We look for the biaxial strain in the (0001) plane that brings the in-plane stress of InAlN2 (P3m1) to 4.72 GPa, with a tolerance of 0.50 GPa. Each run uses PBEsol in GPAW. For this task, you pick your runs from -1.6, -0.8, +0.8 and +1.6 % and from nothing else.

At +0.8 %, the first calculation yields 2.47 GPa.
So far the result is too low. We know that more stretching needs more tensile stress. This tells us which side to search, and the next run uses +1.6 %, which gives 4.79 GPa.
With this result the search is complete.
The interpolated setting for exactly 4.72 GPa is about +1.576 %.